For AlTe (rock salt), we want a volume per atom of 17.08 Å³ (within 0.40 Å³) and ask which share of Te replaced by S gives it. Calculations with r2SCAN-L in VASP were used to find out. The runs were limited to 0, 25, 50, 75 and 100 %, so no other settings were available to us.

At 25 %, the result is 23.14 Å³. The result is too high. With only one point the direction is unclear, so we checked 50 % as well: 21.35 Å³.

Since the last step helped but did not reach the target, we continued to 100 %, which gives 17.08 Å³. That lies within the tolerance of the target, so no more runs are needed.